Calculations with MACE-MPA-0 in MACE are used to find a share of Se replaced by S for TaMoSe4 (single layer). At that setting, the lattice parameter b should equal 5.69 Å within 0.01 Å. The choice of setting is limited. A run can be made at 0, 25, 50, 75 and 100 % only.

A first calculation at 50 % yields 5.72 Å. The value is above the target. The direction to move is not yet known, so we try 75 %. The result is 5.69 Å. This is within the tolerance. No further run is needed.